Which of the crystals that contain silicon meets the band gap requirement

Which of 8 crystals that contain silicon has a band gap of 1.274 eV, within 0.030 eV? To answer this, the band gap is calculated with PBE0@PBE in GPAW for one candidate after another. The structures used here come from an earlier relaxation with PBE+D3(BJ).

The known mean atomic mass of all candidates is listed below.

<table>
<tr><th>candidate</th><th>mean atomic mass (u)</th></tr>
<tr><td>SiC3 (Pmm2)</td><td>16.0</td></tr>
<tr><td>SiGe5P6 (Cm)</td><td>48.1</td></tr>
<tr><td>GeSiC2 (P-6m2)</td><td>31.2</td></tr>
<tr><td>SiPbN2 (P3m1)</td><td>65.8</td></tr>
<tr><td>SiPbP2 (P3m1)</td><td>74.3</td></tr>
<tr><td>SiSeS (P3m1)</td><td>46.4</td></tr>
<tr><td>SiGeP2 (Cm)</td><td>40.7</td></tr>
<tr><td>SiSnS4 (P2/m)</td><td>45.8</td></tr>
</table>

Earlier results for crystals that contain silicon show that those with a higher mean atomic mass mostly have a smaller band gap. This guides the choice of candidates.

A first calculation for SiC3 gives a band gap of 2.102 eV. This is too high, so the next candidate has a higher mean atomic mass: SiSnS4, whose mean atomic mass is 45.8 u. It gives 1.996 eV. That is too high. A candidate with a higher mean atomic mass is needed, so SiPbP2 (74.3 u) comes next and gives 1.294 eV. This crystal meets the requirement, and the search ends here.